Screening crystals of three elements for a chosen band gap

In this exercise, the band gap of 13 crystals of three elements is calculated candidate by candidate with r2SCAN in GPAW, until one is found at 1.113 eV within 0.040 eV.

The formation energy of each candidate is known from earlier calculations and is listed in the following table.

\begin{tabular}{lrr}
\hline
candidate & structure & formation energy (eV/atom) \\
\hline
Zr2Nb4C3 & P-3m1 & -0.6300 \\
Nb3Ru4Mo & Pmmm & -0.1126 \\
Ni2SiGe & Pmc2\_1 & -0.3526 \\
Al5Cu4Ag & C2/m & -0.1868 \\
CsPbF3 & R3c & -2.7000 \\
GaAgSe2 & I-42d & -0.5409 \\
Si5GeSn2 & Pm & 0.1438 \\
Cd6Se5S & Cm & -0.7631 \\
Rb2Pd3Se4 & Fddd & -0.8286 \\
Ag3BiS3 & R3c & -0.2310 \\
Pb2TeSe & R-3m & -0.5801 \\
TaMoC2 & P-6m2 & -0.2527 \\
RbCu4S3 & P4/mmm & -0.5372 \\
\hline
\end{tabular}

Among crystals of three elements, a higher formation energy has mostly gone together with a smaller band gap in earlier results. We use this tendency to choose among the candidates.

1. Starting with Cd6Se5S, we obtain 1.039 eV.
2. The value lies below the target, which points to a crystal with a lower formation energy. For Rb2Pd3Se4, with -0.8286 eV/atom, the result is 1.100 eV.

This crystal is therefore the one sought, and the search ends here.